## Controlling the mean nearest-neighbour distance of GaAs (zinc blende) by strain along [111] under uniaxial stress

For GaAs (zinc blende), we seek the strain along [111] under uniaxial stress at which the mean nearest-neighbour distance comes to 2.4553 Å within 0.0005 Å, using bond-order calculations in LAMMPS. Calculations are available only at -1, 0, +1 and +2 %, so the answer must be chosen from these settings.

A first calculation at 0 % yields 2.4526 Å.

The value so far is too low. Since stretching a crystal usually moves its atoms apart, the next run uses +2 %, which gives 2.4552 Å. The target of 2.4553 Å is thereby reached within the tolerance, after two runs in total.